The strain along [100] under uniaxial stress at which CuAgHgGeSe4 (Ama2) reaches a target transverse strain

At which strain along [100] under uniaxial stress does the transverse strain of CuAgHgGeSe4 (Ama2) come to 0.918 %, within 0.100 %? Calculations with CHGNet 0.3.0, run in the chgnet package, are used to find out. Runs can be carried out at -2.4, -1.2, +1.2 and +2.4 %, and nowhere in between.

The search begins at -1.2 %, which gives 0.630 %.

At this stage the result is too low. It is known that a crystal that is stretched in one direction usually shrinks across it, so the search moved to -2.4 %, which gave 1.262 %.

No setting meets the tolerance. The target of 0.918 % lies between the results for the neighbouring settings -2.4 % and -1.2 %, but neither is close enough. The nearer is -1.2 %, with 0.630 %, and a straight line between the two results reaches the target at about -1.7 %.